Using r2SCAN in the unnamed code, we went through 10 germanium-doped crystals one candidate at a time, looking for one with a substitution energy of -0.488 eV, within 0.090 eV.

Earlier calculations give the change in volume per atom for every candidate, as summarised in the following table.

| candidate | crystal structure | defect | change in volume (%) |
|---|---|---|---|
| Ga3AlAs4 | P-42m | Ge-doped, −1.2% biaxial strain in the (001) plane, cell of 32 atoms | 0.7 |
| Ti2Ga | P6_3/mmc | Ge-doped, cell of 36 atoms | -0.2 |
| Sc3InN | Pm-3m | Ge-doped, cell of 35 atoms | -1.1 |
| SiS2 | I-42d | Ge-doped, cell of 48 atoms | 0.5 |
| Ti5Al2C3 | R-3m | Ge-doped, cell of 40 atoms | -0.5 |
| AlRu | CsCl type | Ge-doped, cell of 32 atoms | 0.0 |
| Al4CuPt | R-3m | Ge-doped, cell of 24 atoms | 0.0 |
| Ti2SbP | P6_3/mmc | Ge-doped, cell of 32 atoms | -1.1 |
| LaAlO3 | Imma | Ge-doped, cell of 40 atoms | 0.4 |
| ZrSi2 | Fddd | Ge-doped, cell of 36 atoms | 0.4 |

Earlier work on germanium-doped crystals shows that their change in volume per atom and substitution energy mostly rise together: a larger change in volume per atom tends to mean a higher substitution energy. This informs our choice.

The first candidate is Ge-doped Al4CuPt, with a substitution energy of 0.686 eV.

To bring the result down, we pick a crystal with a smaller change in volume per atom, namely Ge-doped Ti2Ga (-0.2 %), and obtain -0.527 eV.

This is close enough to -0.488 eV to satisfy the tolerance, and we take this crystal as the result.